Among 11 films with (001) faces, which one reaches a surface energy of 3.059 J/m², to within 0.100 J/m²? Candidates are calculated one by one with PBEsol in GPAW 26.7.0. The mean nearest-neighbour distance of each candidate is known from earlier calculations and is listed below.

| candidate | crystal structure | film | mean nearest-neighbour distance (Å) |
|---|---|---|---|
| Fe(001) | bcc | 9.8 Å | 2.42 |
| KCl(001) | rock salt | 9.4 Å | 3.10 |
| NaCl(001) | rock salt | 11.2 Å | 2.77 |
| Ta3Si2Ge4(001) | C2 | 13.4 Å | 2.59 |
| NbC(001) | rock salt | 11.1 Å | 2.17 |
| MgS(001) | rock salt | 5.2 Å | 2.52 |
| Ta2NbSi6(001) | C222 | 13.1 Å | 2.58 |
| InBi(001) | P4/nmm | 19.6 Å | 3.07 |
| Ti2Pd3(001) | Cmcm | 9.1 Å | 2.57 |
| NbGe2(001) | I4/mmm | 17.0 Å | 2.69 |
| ZrAs2(001) | Pnma | 4.5 Å | 2.62 |

For films with (001) faces, earlier results suggest that a larger mean nearest-neighbour distance mostly goes with a lower surface energy, and the choice of candidates follows this. The calculation for KCl(001), the first candidate, gives 0.130 J/m². Too low, so I pick Fe(001), whose mean nearest-neighbour distance is smaller at 2.42 Å. Its result is 3.012 J/m². The search is complete after two runs, since this crystal is the one that was looked for.